I want to find the biaxial strain in the (110) plane at which Ni2AgSn (Heusler) has a density of 10.000 g/cm³, within 0.020 g/cm³. For this, I run PBEsol calculations in VASP 6.6.1. The protocol allows runs at 0, +1.2, +2.4 and +3.6 % and at no other settings.

I start at 0 %. The result is 10.129 g/cm³. So far the value is too high. It is known that stretching a crystal usually lowers its density. I therefore choose +2.4 % as the next setting and obtain 9.879 g/cm³. A straight line through the last two runs reaches the target at about +1.2 %. The nearest available setting is +1.2 %, which gives 10.002 g/cm³. That meets the target of 10.000 g/cm³ within the tolerance, and the search ends after three runs.